The question addressed here is which strain along [110] under uniaxial stress gives SiC (zinc blende) a mean nearest-neighbour distance of 1.8821 Å, with a tolerance of 0.0009 Å. The answer is obtained from PBE+D3(BJ) calculations in VASP. Calculations are available only at the following settings: -2.4, -1.6, -0.8 and 0 %.

Starting at -1.6 %, the value obtained is 1.8702 Å. At this stage the result is too low. It is known that stretching a crystal usually moves its atoms apart. The search therefore moves to -0.8 %, where the calculated value is 1.8763 Å. A linear estimate based on the last two results places the target near -0.04 %. The run is made at the closest available setting, 0 %, and yields 1.8825 Å. The deviation from 1.8821 Å is within the tolerance. The search is therefore complete after three runs.

A complete record of the runs described above, in the order of execution, is given below.

| strain (%) | mean nearest-neighbour distance (Å) |
|---|---|
| -1.6 | 1.8702 |
| -0.8 | 1.8763 |
| 0 | 1.8825 |